For H13C14S2N2 (P-1) I look for the pressure that brings the minimum direct gap to 0.867 eV within 0.004 eV. The runs are MVS calculations done in VASP. Before these calculations I relaxed the crystal structures with a different method, r2SCAN+D3(BJ). For this question I am restricted to runs at 0, 1.5, 3 and 4.5 GPa.

The run at 0 GPa comes first and gives 0.935 eV. The first run used a setting at one end of the available range, and its result was too high. Only the settings on one side of it are left, so I run 3 GPa next. It gives 0.865 eV. The result falls inside the tolerance, and I stop the search at this point. By interpolating between the runs I estimate that exactly 0.867 eV is reached at about 2.91 GPa.